### Screening crystals of space group P3m1 for a target minimum direct gap

Among 10 crystals of space group P3m1, one with a minimum direct gap of 1.953 eV ± 0.100 eV is sought. Each candidate is calculated in turn, using LDA in GPAW 26.7.0. The crystal structures were relaxed beforehand with PBE. Known mean atomic mass for all candidates:

```
candidate  mean atomic mass (u)
Al3SbAs2                   58.8
ScGa5N6                    39.8
ZrSi3O8                    25.3
BeCdHgTe3                 117.5
MgZnCd2O4                  47.3
Zn3TeSeS                   72.5
GaInN2                     53.1
Si4GeC5                    24.5
AlGa2As2P                  57.9
AlBPN                      20.7
```

For crystals of space group P3m1, earlier results indicate that minimum direct gaps mostly fall as mean atomic masses rise. Candidates are chosen accordingly. ZrSi3O8 is calculated first: 4.426 eV. Too high. Next is Zn3TeSeS, with the higher mean atomic mass of 72.5 u, giving 0.161 eV. A straight line through the last two results puts the target at a mean atomic mass of about 52.7 u. Nearest among those left: GaInN2 (53.1 u), giving 0.224 eV. That is too low. Next comes a crystal with a lower mean atomic mass: ScGa5N6, at 39.8 u. It gives 1.980 eV. This is the crystal that was sought. The search ends.